We look for a crystal with a maximum zone-centre phonon frequency without LO shift of 368 cm⁻¹, allowing 20 cm⁻¹. There are 9 candidates, all crystals of four elements. The calculations use vdW-DF-C09 in SIESTA 5.4.2, one candidate at a time. Earlier calculations provide the bulk modulus. The table shows it for each candidate.

```
candidate            bulk modulus (GPa)
ScAlBi2O6 (R3)                      151
Li2VSbO6 (R-3)                      154
Li2ZnSnS4 (I-42m)                    47
CsKCdSe2 (P-4m2)                     27
ZrHfW2Mo2 (Imm2)                    223
ScAlIn2O6 (R3)                      177
In3AgSb2Te2 (P-4m2)                  44
Ga2InSbAs2 (P3m1)                    53
HfTiPb2O6 (P4/mmm)                  185
```

We choose by bulk modulus. For crystals of four elements, a higher bulk modulus has mostly gone with a higher maximum zone-centre phonon frequency without LO shift.

Li2VSbO6 is calculated first. Its maximum zone-centre phonon frequency without LO shift is 775 cm⁻¹.

Above the target. The next candidate, CsKCdSe2, has a lower bulk modulus of 27 GPa. It gives 151 cm⁻¹.

The last two results give a straight line. The target lies at a bulk modulus of about 71 GPa. Of the candidates left, Ga2InSbAs2 is closest (53 GPa). It gives 244 cm⁻¹.

The value is too low. A higher bulk modulus should help, so we try ScAlBi2O6 (151 GPa). It gives 590 cm⁻¹.

Step back over the results. The rule and the values so far bound the bulk modulus from 53 GPa to 151 GPa. No untried candidate fits inside these bounds. Best value reached: 244 cm⁻¹, for Ga2InSbAs2. Runs made in total: four runs.